We want the share of K replaced by Rb at which KNbO3 (R3m) has a band gap of 7.14 eV, to within 0.02 eV, and we find it with CAM-B3LYP calculations in VASP. Before these calculations, the structures had been relaxed with HSE06. Only 0, 33.3, 66.7 and 100 % are available as settings for the runs.

The first run, at 66.7 %, gives 7.28 eV.

That lies above the target. To see which way to go, a second run is made at 33.3 %, and it gives 7.14 eV.

This meets the target of 7.14 eV within the tolerance, so no further runs are needed. In all, the search took two runs.